Here the aim is to find, among 12 crystals that contain gallium, one with a band gap of 1.298 eV, within 0.200 eV. The calculations use G0W0@HSE06 in VASP and cover one candidate at a time. Before these calculations, the structures were relaxed with r2SCAN.

The candidates and their known values of mean atomic mass are shown below.

| candidate | mean atomic mass (u) |
|---|---|
| AlGa7N8 (P3m1) | 39.19 |
| HfZnGa2N4 (I-42m) | 54.92 |
| GaAlN2 (Pmc2_1) | 31.18 |
| YGaN2 (R-3m) | 46.66 |
| ScGa3C3 (P6_3/mmc) | 41.45 |
| Mg2Al3GaO8 (Cm) | 23.38 |
| Ga3InAs4 (P-43m) | 77.96 |
| AlGa3Te2S4 (Cm) | 61.96 |
| Li3Al2GaO6 (Cm) | 20.04 |
| LiGaO2 (R3m) | 27.17 |
| ZnGa2SiN4 (I-42m) | 36.12 |
| Al3GaTe2S4 (Cm) | 53.41 |

For crystals that contain gallium, a higher mean atomic mass mostly goes with a smaller band gap. The search uses this as a guide.

The search begins with GaAlN2, which gives 4.967 eV. This lies above the target. A crystal with a higher mean atomic mass is tried next: AlGa3Te2S4, at 61.96 u. The result is 3.761 eV. The value is too high. So the search moves to a higher mean atomic mass. The next candidate is Ga3InAs4 (77.96 u), which gives 1.167 eV. So this crystal meets the target of 1.298 eV. The search stops.